The question addressed here is at which pressure the minimum direct gap of GaHgCl4 (P-1) equals 4.39 eV to within 0.02 eV. Calculations with GLLB-SC in GPAW are used to answer it. The calculations used structures previously relaxed with HSE06+D3. The available runs are restricted to the settings 0, 1, 2 and 4 GPa.

The initial run is made at 0 GPa and gives 4.66 eV. Because the initial run was made at the extreme setting and its value was too high, the search could continue in one direction only. At 2 GPa the value is 4.39 eV. This meets the target: at 2 GPa, the result is 4.39 eV.